The question here concerns AlGa2N3 (Imm2): for what thickness of a film with (010) faces is its ionisation energy equal to 6.115 eV, within 0.002 eV? I address it with r2SCAN, as implemented in GPAW. The geometries come from an earlier relaxation with PBE. Calculations are available only at the following settings: 4.8, 9.5, 14.3 and 19.1 Å.

A first calculation at 14.3 Å yields 6.120 eV. Being above the target, this result calls for a second run to establish the direction. At 19.1 Å I obtain 6.125 eV. The last step went the wrong way, so I turned to 9.5 Å, on the other side. This gives 6.116 eV. With this result inside the tolerance, no further runs are needed. The search took three runs.